The aim is to find, among 8 crystals that contain nitrogen, one whose effective electron mass comes to 0.238 mₑ, within 0.007 mₑ. I ran r2SCAN in VASP 6.6.1 for one candidate at a time.

Each candidate's band gap is known from earlier calculations and is given in the following table.

```
candidate,structure,band gap (eV)
Al3In2B3N8,Pm,2.382
Zr3Ge3N8,R3,2.585
Mg2Ge2N3Cl3,R3,2.223
Al4B3As6N,R3m,0.302
AlCdNO,Pmc2_1,1.150
YSc2AlN4,R-3m,0.560
ScInN2,Pmn2_1,1.871
LaMgNO,P4/mmm,0.637
```

The choice of candidates follows earlier results for crystals that contain nitrogen: there, those whose band gap is larger mostly have an effective electron mass that is larger as well. The first candidate was Mg2Ge2N3Cl3. Its effective electron mass came out as 0.426 mₑ. The result was above the target, so the next run was ScInN2, with its smaller band gap of 1.871 eV. It gave 0.346 mₑ. Following a straight line through the last two results leads to a band gap of about 1.396 eV. I ran AlCdNO, the nearest remaining candidate at 1.150 eV, and obtained 0.240 mₑ. That matches the target of 0.238 mₑ within the tolerance, which makes this crystal the one sought. The search took three runs.